This entry records a search for the biaxial strain in the (0001) plane at which WSn3S8 (R-3m) has a volume per atom of 23.248 Å³, to within 0.050 Å³. All runs use PBE in VASP 6.6.1. It should be recorded that runs were possible at -2.4, -1.6, -0.8 and 0 % and at no other settings.

At −0.8 %, the result was 23.908 Å³. Since the value so far is too high and stretching a crystal usually gives it more volume, the search continued with −2.4 %. This run gave 23.278 Å³. The target is thus met within the tolerance, and the search concludes.